Setting the volume per atom of Ni3Sn2S2 (R-3m) by biaxial strain in the (0001) plane

At what biaxial strain in the (0001) plane does the volume per atom of Ni3Sn2S2 (R-3m) reach 15.63 Å³, within 0.02 Å³? We answer this with PBEsol calculations in VASP 6.6.1. The settings open to us are limited to -0.75, 0, +0.75 and +1.5 %.

A first calculation at +0.75 % yields 15.96 Å³. So far the result is too high, and stretching a crystal usually gives it more volume. That points to 0 %, which gives 15.80 Å³.

Linearly, the target should lie near -0.80 %. The closest setting available is -0.75 %, and it gives 15.64 Å³. That is within the tolerance of the target, so the search stops here.